**Finding the biaxial strain in the (0001) plane that gives BN (P6_3/mmc) a target volume per atom**

At which biaxial strain in the (0001) plane does the volume per atom of BN (P6_3/mmc) reach 9.19 Å³, within 0.04 Å³? We answer this with rev-vdW-DF2 calculations in VASP. The available settings are -2.4, -1.2, 0, +1.2 and +2.4 %, and no others can be used for a run.

The first run, at 0 %, gives 8.87 Å³.

The current value is too low, and since stretching a crystal usually gives it more volume, we choose +1.2 % for the next run. It yields 9.08 Å³.

Right direction, not yet far enough. Going on to +2.4 % gives 9.28 Å³.

The target of 9.19 Å³ falls between the results for +1.2 % and +2.4 %, but both miss it by more than the tolerance. Of the two, +2.4 % is closer, giving 9.28 Å³. Interpolating linearly between them, we would reach 9.19 Å³ at about +1.9 %.